We want to find the pressure at which Cu2Se (Pn-3m) has a band gap of 1.682 eV, allowing a tolerance of 0.010 eV. The calculations use PBE in GPAW. The available settings for this search are 0, 1.5, 3 and 4.5 GPa, so the answer has to be taken from these alone.

We begin at 0 GPa, which yields 1.494 eV. The starting setting was at one end of the range, and the value it produced is too low. This leaves only settings on one side to try. We therefore continue with 1.5 GPa, which yields 1.589 eV.

Based on a linear estimate through the last two runs, the target should lie at about 3.0 GPa. At 3 GPa, the nearest available setting, the result is 1.678 eV. The search is therefore complete after three runs.